Goal of this workflow: a volume per atom of 11.41 Å³ (within 0.02 Å³) for TaNi6W (P-6m2), reached by adjusting the biaxial strain in the (0001) plane. Each run is an EAM calculation in LAMMPS. The set of settings that can be run is fixed to -2.4, -1.6, -0.8 and 0 %.

At 0 %, the first calculation comes out at 11.79 Å³.

We know that stretching a crystal usually gives it more volume. With the current value too high, the workflow steps to -0.8 % and obtains 11.67 Å³.

A linear estimate from the last two runs suggests -2.53 %. The nearest setting on offer is -2.4 %, and it gives 11.41 Å³.

The result falls within the tolerance, which completes the search.